This search determines which of 12 crystals of four elements reaches a refractive index of 1.978 within 0.030. The refractive index is obtained with PBEsol in VASP 6.6.1, for one candidate per run.

Earlier calculations give the following values of band gap for the candidates.

```
candidate,band gap (eV)
Na2LiRh3O6 (C2/m),1.210
NaLiZnS2 (I-4m2),2.008
Mg2TiSnO6 (R3),3.130
Li2Ga2TeSe3 (C2),1.951
NbCu3Se3S (R3m),1.352
Sr2HfSnO6 (I4/m),4.137
Sr2AlSbO6 (Fm-3m),2.179
NaLiMg2F6 (Amm2),6.908
Cs2TiAg2S4 (P4_2/mcm),1.448
Ba2CaMoO6 (Fm-3m),2.099
SiSnC2O8 (Imm2),2.231
Cs2NaSbCl6 (Fm-3m),2.967
```

In earlier results for crystals of four elements, crystals with a larger band gap mostly had a lower refractive index, and this is used to direct the search.

Run 1, SiSnC2O8: 1.776. To raise the result, Cs2TiAg2S4 is chosen, whose band gap is smaller (1.448 eV). Its value is 2.272. A straight line through the last two results puts the target at a band gap of about 1.912 eV. Of the remaining candidates, Li2Ga2TeSe3 (1.951 eV) comes nearest. It gives 2.547. The result for Li2Ga2TeSe3 moved away from the target, contrary to the rule of thumb. Band gap therefore does not determine the outcome alone. The search continues. To lower the result, Sr2AlSbO6 is chosen, whose band gap is larger (2.179 eV). Its value is 1.996. This is the crystal that was looked for. No further candidates are examined.